How to find the thickness of a film with (110) faces that gives MgTe (zinc blende) a wanted ionisation energy

At which thickness of a film with (110) faces does the ionisation energy of MgTe (zinc blende) reach 6.382 eV, within 0.002 eV? We answer this with calculations using HSE06 in VASP 6.6.1. The structures used here were relaxed beforehand with PBE, another method. Runs are available at 6.9, 11.5, 16.1 and 20.7 Å and at no other settings.

A first calculation at 6.9 Å yields 6.244 eV.

The value from the first run, made at the end of the range, is too low. The remaining settings all lie on one side, so 16.1 Å comes next. It yields 6.381 eV.

That is within the tolerance, and no further runs are needed.